**A target maximum zone-centre phonon frequency without LO shift among crystals of space group P4/mmm**

We look for a maximum zone-centre phonon frequency without LO shift of 793.18 cm⁻¹, within 20.00 cm⁻¹, among 12 crystals of space group P4/mmm. One crystal is calculated at a time. The method is PET-OMat-S, and the program is UPET 0.3.1.

The table below lists the mean nearest-neighbour distance of each candidate. These values come from earlier calculations.

| candidate | mean nearest-neighbour distance (Å) |
|---|---|
| HfNb3 | 2.89 |
| Mn6Co2CN | 2.05 |
| LiGe2BiO6 | 2.03 |
| Mg2VMnO6 | 2.00 |
| MnFeNi6 | 2.49 |
| Al2PtIr | 2.64 |
| NbAl2Co | 2.74 |
| K2NbSbO6 | 2.18 |
| Ca2TiSnO6 | 2.12 |
| Co5NiRu2 | 2.50 |
| SrYFe2O5 | 2.13 |
| K2PtBr4 | 2.76 |

The choice of candidate relies on earlier results for crystals of space group P4/mmm. In those results, the maximum zone-centre phonon frequency without LO shift is mostly lower where the mean nearest-neighbour distance is larger. The first crystal tried is HfNb3, with a maximum zone-centre phonon frequency without LO shift of 184.84 cm⁻¹. The value is too low. The next crystal, Ca2TiSnO6, has a smaller mean nearest-neighbour distance of 2.12 Å. The result is 786.70 cm⁻¹. This crystal reaches 793.18 cm⁻¹ within the tolerance. The search stops here.